Which of these 14 crystals that contain tellurium reaches a Young's modulus of 70.7 GPa, within 2.0 GPa? We find out by running SevenNet-l3i5 in SevenNet 0.13.0 on one candidate after another.

We start from known values. Earlier calculations give the following formation energies:

```
candidate	formation energy (eV/atom)
Mg5TeS4 (I4/m)	-1.24
Sn4TeS7 (R3m)	-0.33
Mg2HgTe2Se (P3m1)	-0.73
Ge3SnTe2Se2 (Pm)	-0.20
ZnTe (zinc blende)	-0.49
AgSbTeSe (P3m1)	-0.11
ZnCd5Te3Se3 (Cm)	-0.53
MgZn2Cd3Te6 (P31m)	-0.53
AgBiTeO (P4/nmm)	-0.59
HgPbTe2 (P3m1)	-0.20
In3AuP2Te2 (P-4m2)	-0.23
MgZnTe2 (P3m1)	-0.67
Hg5Te4Se (I-4m2)	-0.18
Mg2Cd2TeS3 (Pmmm)	-0.78
```

We can use a trend from earlier results. For crystals that contain tellurium, the Young's modulus is mostly lower where the formation energy is higher.

The first candidate, Hg5Te4Se, comes out at 32.2 GPa.

Below the target, so we choose Mg2HgTe2Se, whose formation energy of -0.73 eV/atom is lower, and obtain 35.9 GPa.

That is too low, so next we take a crystal with a lower formation energy: Mg5TeS4, whose formation energy is -1.24 eV/atom. It gives 94.3 GPa.

Since the result is above the target, we pick Mg2Cd2TeS3, with a higher formation energy of -0.78 eV/atom. Result: 69.7 GPa.

That does it: Mg2Cd2TeS3 gives 69.7 GPa, within tolerance, after four runs.